We are looking among 8 crystals of space group P-3m1 for one with a refractive index of 1.85, give or take 0.05. Each candidate is calculated separately with PBEsol in Quantum ESPRESSO 7.5. The table shows the band gap of every candidate, taken from earlier calculations.

```
candidate,band gap (eV)
K3NaCr2O8,3.0
Mg2ZnO3,3.1
TiTl2F6,3.7
CaMg2Sb2,0.7
Cs2RbI3,3.7
K2BaS2,2.7
Sr2HN,1.7
Sc2GaN3,0.7
```

In earlier results for crystals of space group P-3m1, the refractive index was mostly lower where the band gap was larger. This tells us which candidate to try next.

The first calculation, for CaMg2Sb2, gives a refractive index of 3.27.

That is too high, so the next pick has a larger band gap: Cs2RbI3, at 3.7 eV. It gives 1.86.

So this crystal is the one we were looking for.